For FeSi (P2_13), we look for the pressure giving a volume per atom of 10.190 Å³, accepting results within 0.020 Å³. The calculations use LDA in SIESTA 5.4.2. Calculations can be carried out only at 0, 2, 4, 6 and 8 GPa, so any answer is restricted to these settings.

At 4 GPa, the initial run yields 10.331 Å³.

Because pressure lowers the volume per atom and the current value is too high, the workflow selects 8 GPa as the next setting. It returns 10.181 Å³.

With this value inside the tolerance, the workflow finishes.